For MgInNi2 (Heusler), the biaxial strain in the (001) plane is sought at which the in-plane stress equals 1.134 GPa to within 0.100 GPa. The calculations employ PBE and were run in Quantum ESPRESSO 7.5. Only the settings -1.5, -0.75, +0.75 and +1.5 % are open to calculation in the present work.

The initial run was made at −1.5 % and produced −0.925 GPa. It is established that more stretching needs more tensile stress. Given that the value so far is too low, the next setting to examine is +0.75 %, and its result is 0.532 GPa. A linear estimate from the last two results places the target at about +1.68 %. The run was made at +1.5 %, the closest setting available, and yielded 1.075 GPa. This lies within the tolerance of the target, and the search is concluded after three runs.